Calculations with PBE in the unnamed plane-wave code are run on 12 crystals of space group P6_3mc, one after the other, until one has a volume per atom of 55.09 Å³ within 0.70 Å³. Known values of the mean atomic mass for all candidates:

```
candidate  mean atomic mass (u)
GaN                        41.9
Sr                         87.6
Zn2CdSe3                   80.0
AlN                        20.5
TiAl2N3                    24.0
Zn2BeTe3                   87.1
SnH                        59.9
Zn3Se2S                    64.4
BN                         12.4
Zn4SeO3                    48.6
Si7N                       26.3
AlB2As3                    45.6
```

In earlier results for crystals of space group P6_3mc, mean atomic mass and volume per atom mostly rise together. We pick candidates with this in mind.

A first calculation on AlB2As3 gives 16.88 Å³.

The value is below the target, so we pick a higher mean atomic mass. Sr has 87.6 u and gives 54.84 Å³.

This is the crystal sought. The search ends after two runs.